### Looking through crystals of three elements for a set band gap

Which of 8 crystals of three elements has a band gap of 2.123 eV, within 0.100 eV? The band gap is calculated with PBE0 in VASP, one candidate at a time. Before these calculations, the structures had already been relaxed with r2SCAN+rVV10.

The mean atomic mass of each candidate is known in advance, as the table shows:

```
candidate        mean atomic mass (u)
GePb5O8 (P-1)                      88
WMo3S8 (Imm2)                      61
GeSn3O4 (P4mm)                     62
Bi4Te3S3 (C2/m)                   131
CrSiTe3 (R-3)                      93
W3MoTe8 (Imm2)                    139
AlBN2 (Pmm2)                       16
ZnSn3O4 (P4mm)                     61
```

For crystals of three elements, the mean atomic mass and the band gap tend to move in opposite directions. Earlier results show that a higher mean atomic mass mostly means a smaller band gap. The search follows that hint.

Starting with W3MoTe8, we get 1.899 eV. This is below the target. A candidate with a lower mean atomic mass should help, and CrSiTe3 has one, at 93 u. Its result is 1.507 eV. Against expectation, the result for CrSiTe3 drifts away from the target. So the mean atomic mass is only part of the picture. The search carries on. As the result falls short of the target, the next candidate has a lower mean atomic mass. This is GeSn3O4, at 62 u, which gives 1.433 eV. The guide misleads here. The result for GeSn3O4 moved away from the target, showing that the mean atomic mass is not everything. We keep going. Since the value is too low, the next candidate should have a lower mean atomic mass. WMo3S8 (61 u) is chosen and gives 2.133 eV. This crystal is the one the search was looking for.